Among 9 crystals of space group P-4m2, a crystal is sought whose longitudinal speed of sound is 5.2 km/s, to within 0.1 km/s. For this purpose the longitudinal speed of sound is calculated candidate by candidate with SevenNet-0 using SevenNet. The table below lists the known mean atomic mass of each candidate.

\begin{tabular}{lr}
\hline
candidate & mean atomic mass (u) \\
\hline
MgCdS2 & 50.2 \\
MgCdSe2 & 73.7 \\
MgCdO2 & 42.2 \\
Fe3Co2Ni7 & 58.0 \\
In2BiAs & 128.4 \\
MgCdTe2 & 98.0 \\
Zn2SO & 44.7 \\
Ga2AsP & 61.3 \\
SiSn3 & 96.1 \\
\hline
\end{tabular}

The choice is guided by a trend seen in earlier results for crystals of space group P-4m2: among them, a higher mean atomic mass mostly goes with a lower longitudinal speed of sound.

For the first candidate, MgCdSe2, the calculation gives 3.9 km/s.

To raise the result, a crystal with a lower mean atomic mass is required, and MgCdO2, with 42.2 u, is selected. It gives 5.4 km/s.

A straight line through the last two results places the target at a mean atomic mass of about 46.4 u. Of the candidates left, Zn2SO comes nearest, with 44.7 u, and it gives 5.2 km/s.

The target of 5.2 km/s is met within the tolerance, and the search among the crystals ends here.